### Finding the biaxial strain in the (0001) plane that gives AlN (wurtzite) a chosen volume per atom

At which biaxial strain in the (0001) plane does the volume per atom of AlN (wurtzite) come to 10.609 Å³, within 0.010 Å³? The following runs with MACE-MPA-0 in MACE 0.3.16 settle this. Runs are limited to -1.5, -1, -0.5 and 0 %, and no other setting can be chosen.

We start at −1.5 % and obtain 10.456 Å³.

So far the result is too low, and stretching a crystal usually gives it more volume. The search therefore moves to −0.5 %, on the side that corrects this, and obtains 10.606 Å³. That is close enough to 10.609 Å³ to fall within the tolerance, and the search stops after two runs.